# Finding the biaxial strain in the (11-20) plane that gives ZnHgSeS (P3m1) a target in-plane stress

At which biaxial strain in the (11-20) plane does the in-plane stress of ZnHgSeS (P3m1) reach 0.5 GPa, within 0.1 GPa? We answer this with PBEsol calculations in VASP 6.6.1. Only -1, -0.5, +0.5 and +1 % can be chosen as settings for a run.

We start at -1 % and obtain -0.9 GPa. The value so far is too low. Since more stretching needs more tensile stress, the next run uses +0.5 %, which gives 0.5 GPa. This is close enough to 0.5 GPa, so the search is complete after two runs.